Searching crystals that contain scandium for a given band gap

The question is which of 11 crystals that contain scandium has a band gap of 0.76 eV, within 0.10 eV. The band gap is calculated with PBE in VASP, for one candidate at a time.

Earlier calculations give the formation energy for every candidate. They are listed below.

| candidate | structure | formation energy (eV/atom) |
|---|---|---|
| ScAl2InO6 | P2_1/c | -2.60 |
| YScIn2N4 | I4/mmm | -0.70 |
| Cs2KScV2O8 | P3m1 | -2.57 |
| Sc2GeSeS3 | Imm2 | -1.28 |
| YSc2F9 | P-3m1 | -4.02 |
| Ba2ScTaS6 | R-3 | -1.67 |
| ScTaPb2O6 | Amm2 | -2.37 |
| CsRbKScH6 | F-43m | -0.28 |
| ScRe2 | P6_3/mmc | -0.34 |
| ScAuSeS | R3m | -0.87 |
| ScCd2SbO6 | Fm-3m | -1.60 |

For crystals that contain scandium, a higher formation energy mostly goes with a smaller band gap. The search uses this as a guide.

The first candidate is Sc2GeSeS3. Its band gap comes out as 0.46 eV. Since this is too low, ScCd2SbO6 is chosen next. Its formation energy, -1.60 eV/atom, is lower. It gives 0.00 eV. The value for ScCd2SbO6 does not follow the rule of thumb. It moved away from the target. Other factors besides the formation energy matter. The search continues. To raise the result, we chose ScTaPb2O6, whose formation energy is lower (-2.37 eV/atom). This gives 2.87 eV. A straight line through the last two results puts the target at a formation energy of about -1.80 eV/atom. Of the candidates left, Ba2ScTaS6 comes nearest, at -1.67 eV/atom. It gives 0.77 eV. So this crystal meets the target of 0.76 eV. The search stops.